Among 14 crystals of the CdI2 type, we look for one whose minimum optical phonon frequency comes to 145.1 cm⁻¹ within 9.0 cm⁻¹, calculating the minimum optical phonon frequency with rev-vdW-DF2 in VASP 6.6.1 for one candidate after another.

As a starting point, the following table lists the volume per atom for each candidate, as known from earlier calculations.

| candidate | volume per atom (Å³) |
|---|---|
| VSe2 | 19.69 |
| NiBr2 | 23.18 |
| PtTe2 | 25.09 |
| FeBr2 | 24.21 |
| MnI2 | 32.89 |
| PtS2 | 18.13 |
| MnBr2 | 26.39 |
| MnCl2 | 22.33 |
| CdI2 | 35.96 |
| SnTe2 | 31.30 |
| PdO2 | 11.41 |
| Ta2C | 13.82 |
| SnS2 | 23.01 |
| HfSe2 | 24.83 |

Earlier results for crystals of the CdI2 type show that those with a larger volume per atom mostly have a lower minimum optical phonon frequency. This guides the choice among the candidates.

1. A first calculation, for NiBr2, gives 104.5 cm⁻¹.
2. As the last result is too low, we move to VSe2, whose volume per atom is smaller at 19.69 Å³, and obtain 143.7 cm⁻¹.

This meets the target 145.1 cm⁻¹ within the tolerance, and the search among the crystals concludes after two runs.